### Tuning the maximum zone-centre phonon frequency without LO shift of Si (diamond) by changing the biaxial strain in the (111) plane

Here we want to know what biaxial strain in the (111) plane brings the maximum zone-centre phonon frequency without LO shift of Si (diamond) to 511.3 cm⁻¹, within a tolerance of 1.0 cm⁻¹. Each step is a calculation with PBE using VASP 6.6.1. Before you choose, check which settings are available. The calculations exist only for -2, -1, 0, +1 and +2 %.

To begin, a run at 0 % yields 502.4 cm⁻¹. This value is below the target, and one point alone does not show the direction to move. A second run at +2 % gives 495.2 cm⁻¹.

A straight line through the last two runs reaches the target at about −2.5 %. The nearest available setting is −2 %, which gives 520.9 cm⁻¹. The runs at −2 % and 0 % enclose the target, so we try −1 % between them. The result is 512.0 cm⁻¹. We are now within the tolerance, which ends the search after four runs.